### Finding a target mean nearest-neighbour distance among crystals of space group P4_2/mnm

Our goal is a mean nearest-neighbour distance of 1.8990 Å, within 0.0300 Å, and the candidates are 10 crystals of space group P4_2/mnm. Each is calculated separately with vdW-DF-cx using SIESTA.

Each candidate's mean atomic mass, known beforehand, appears in the table that follows.

| candidate | mean atomic mass (u) |
|---|---|
| GeO2 | 35 |
| Ga3Fe | 66 |
| HfO2 | 70 |
| Ga3Ru | 78 |
| CrO2 | 28 |
| TiO2 | 27 |
| ZnO | 41 |
| N | 14 |
| Ga3Os | 100 |
| SiO2 | 20 |

For crystals of space group P4_2/mnm, earlier results suggest that the mean atomic mass and the mean nearest-neighbour distance tend to rise together: a higher mean atomic mass mostly comes with a larger mean nearest-neighbour distance. This guides the choice of candidates. For the first candidate, N, the mean nearest-neighbour distance is found to be 1.1353 Å. Because the last value is too low, the next candidate should have a higher mean atomic mass. HfO2, at 70 u, is chosen and yields 2.0845 Å. A straight line through the last two results puts the target at a mean atomic mass of about 59 u. Of the candidates left, Ga3Fe comes nearest, at 66 u, and it gives 2.3700 Å. With Ga3Fe, the value moved away from the target rather than toward it. This shows that the mean atomic mass is not the only factor, and the search goes on. Since the value lies above the target, we turn to a crystal with a lower mean atomic mass, namely CrO2 with 28 u, and obtain 1.8861 Å. This crystal is therefore the one the search was looking for.